Here the search is over 9 crystals that contain scandium for a mean nearest-neighbour distance of 2.54 Å, allowing 0.02 Å. The calculations are done one at a time with PET-OMat-S in UPET.

The table below lists the mean atomic mass of each candidate, which is known in advance.

| candidate | mean atomic mass (u) |
|---|---|
| ScMn6Ge6 (P6/mmm) | 62.3 |
| ScTlS2 (P6_3/mmc) | 78.4 |
| Sc5AlInN7 (Cm) | 33.2 |
| YSc3GaN5 (R3m) | 36.4 |
| Y3Sc2In3N8 (Cm) | 50.8 |
| ScIn3Pt2 (R3m) | 129.9 |
| Sc3AlGaN5 (Imm2) | 30.2 |
| ScAlIn2N4 (R3m) | 44.7 |
| ScAlN2 (Pna2_1) | 25.0 |

To choose the next candidate, it helps that for crystals that contain scandium a higher mean atomic mass has mostly gone with a larger mean nearest-neighbour distance in earlier results. I started with Sc5AlInN7, whose mean nearest-neighbour distance comes out as 2.20 Å. Since the result is too low, I moved to a crystal with a higher mean atomic mass, namely ScTlS2 (78.4 u), which gives 2.76 Å. From a straight line through the two most recent results, the target should sit at a mean atomic mass of about 60.6 u. The best match left is ScMn6Ge6 at 62.3 u, giving 2.54 Å. This crystal matches the target within tolerance, which ends the search.